We search 9 crystals that contain fluorine for one with a minimum direct gap of 5.0 eV, within 0.2 eV, and calculate each candidate in turn with PBE in VASP 6.6.1. For each candidate, we already know the formation energy from previous calculations. The table collects these values.

```json
[
  {"candidate": "CsRb3Br2F2", "structure": "I4/mmm", "formation energy (eV/atom)": -2.1275},
  {"candidate": "PIF4", "structure": "P4/nmm", "formation energy (eV/atom)": -1.8327},
  {"candidate": "Ba2Hf2N3F3", "structure": "P-4m2", "formation energy (eV/atom)": -2.2898},
  {"candidate": "BaMgI2F2", "structure": "Cm", "formation energy (eV/atom)": -2.5646},
  {"candidate": "ScF3", "structure": "R-3c", "formation energy (eV/atom)": -3.9680},
  {"candidate": "Al2InF9", "structure": "P4/mmm", "formation energy (eV/atom)": -3.0748},
  {"candidate": "LiAgF2", "structure": "I-42d", "formation energy (eV/atom)": -1.9379},
  {"candidate": "RbNaGeF6", "structure": "P3m1", "formation energy (eV/atom)": -2.6849},
  {"candidate": "MgF2", "structure": "Pa-3", "formation energy (eV/atom)": -3.4810}
]
```

The choice of candidates follows earlier results for crystals that contain fluorine, in which those with a higher formation energy mostly show a smaller minimum direct gap.

The first candidate is Ba2Hf2N3F3, and its minimum direct gap comes out as 2.2 eV.

Since the value is too low, we try MgF2, which has a lower formation energy (-3.4810 eV/atom). It gives 6.7 eV.

Fitting a straight line to the last two results gives about -3.0310 eV/atom for the formation energy. The closest candidate left is Al2InF9 (-3.0748 eV/atom), which yields 4.7 eV.

After three runs, no remaining candidate has a formation energy between -3.4810 eV/atom and -3.0748 eV/atom, which is where the results and the search rule put the wanted crystal. The closest result comes from Al2InF9, with 4.7 eV.